For InAlN2 (Cm), the biaxial strain in the (100) plane is varied until the band gap equals 2.165 eV within 0.020 eV. All runs use HSE06@PBE in GPAW. The crystal structures had been relaxed with a different method, r2SCAN, before these calculations. Runs can be performed at the following settings only: -1.2, 0, +1.2 and +2.4 %.

First, 0 % is tried, giving 2.278 eV. Too high. Since one run does not show which way to go, +1.2 % is tried next and gives 2.164 eV. The target of 2.165 eV is met within the tolerance. The search is complete after two runs.